For ZnO (wurtzite), the goal is a band gap of 0.762 eV, with a tolerance of 0.006 eV. The setting to vary is the pressure, and each run is a PBEsol calculation in VASP 6.6.1. The available runs cover 0, 4, 8 and 12 GPa and nothing in between.

The first run, at 12 GPa, gives 0.780 eV.

An extreme setting was tried first, and the result was too high. The settings on the far side of it do not exist, so the search turns to 4 GPa. This run gives 0.718 eV.

A straight line through the last two runs reaches the target at about 9.7 GPa. The nearest available setting is 8 GPa, which gives 0.751 eV.

Between 8 GPa and 12 GPa, neighbours among the available settings, the results bracket the target of 0.762 eV without either landing inside the tolerance. 8 GPa comes closest, at 0.751 eV. Linear interpolation places the target at about 9.5 GPa.

The table below lists every run described above, in the order in which it was made.

| pressure (GPa) | band gap (eV) |
|---|---|
| 12 | 0.780 |
| 4 | 0.718 |
| 8 | 0.751 |